Among 15 crystals of space group P31m, we are looking for one with a band gap of 2.263 eV, within 0.100 eV. We compute the band gap for one crystal after another, using LDA in GPAW. Earlier calculations give us the volume per atom of every candidate, as listed here:

| candidate | volume per atom (Å³) |
|---|---|
| Zn3SiGe2C3S3 | 14.173 |
| AlIn2B3N6 | 9.344 |
| Al2InB3N6 | 8.669 |
| Al5GaAs2N4 | 13.745 |
| PtBi2 | 24.816 |
| Al5BP6 | 18.391 |
| Al6AsN5 | 11.711 |
| Si5GeC6 | 10.432 |
| Hf3Ti2SiC6 | 12.764 |
| Al6As5N | 19.683 |
| SiGe5C6 | 11.440 |
| Cd2Hg3PbSe3S3 | 27.222 |
| CdHg3Pb2Se3S3 | 28.857 |
| Al5GaP2N4 | 13.219 |
| Hf3TiSi2C6 | 12.719 |

Among crystals of space group P31m, earlier results show that a larger volume per atom mostly comes with a smaller band gap. This guides which candidate we try next. First up is PtBi2, with a band gap of 0.000 eV. As the result falls short of the target, SiGe5C6, with a smaller volume per atom of 11.440 Å³, is calculated next and gives 2.318 eV. That settles it: this is the crystal we were looking for, found after two runs.